My aim was to find a crystal among 15 crystals that contain germanium with a band gap of 0.8 eV, allowing a deviation of 0.1 eV. Each candidate was calculated separately with PBEsol in CP2K 2026.2. The crystal structures used here had already been relaxed with r2SCAN.

Before calculating anything, I listed the known mean atomic mass of every candidate.

| candidate | mean atomic mass (u) |
|---|---|
| Pd2SiGe (Pmc2_1) | 78 |
| SiGe3O8 (C2/m) | 31 |
| Cu4GeTe5 (R-3m) | 96 |
| HfTiSiGe (Cmm2) | 82 |
| WMoSi2Ge2 (Amm2) | 80 |
| ZrHfGe2O8 (Pm) | 45 |
| Zr6TiGeO16 (C2) | 38 |
| WGeO5 (Pm) | 48 |
| Zr2HfGeO8 (Amm2) | 47 |
| Ge2SiN4 (P2_1/m) | 33 |
| Si2GeN4 (R3m) | 26 |
| SrAlGeH (P3m1) | 47 |
| HfGeO4 (R-3m) | 53 |
| ZnIn2GeO6 (P-6m2) | 46 |
| Zr4Pt7Ge6 (Im-3m) | 127 |

Earlier results for crystals that contain germanium show that those with a higher mean atomic mass mostly have a smaller band gap. I used this to guide my choice. The first candidate I calculated was Zr6TiGeO16, and its band gap came out as 3.6 eV. Because the result was too high, I looked for a higher mean atomic mass and chose Cu4GeTe5 at 96 u. I got 0.0 eV. A straight line through the last two results puts the target at a mean atomic mass of about 83 u. Of the candidates left, HfTiSiGe (82 u) comes nearest, and it gave 0.0 eV. The value was too low. I therefore picked Pd2SiGe, with a lower mean atomic mass of 78 u, and got 0.0 eV. This was too low, so I chose a crystal with a lower mean atomic mass next: WGeO5, whose mean atomic mass is 48 u. It gave 0.8 eV. So this is the crystal I was searching for, and I stopped at this point.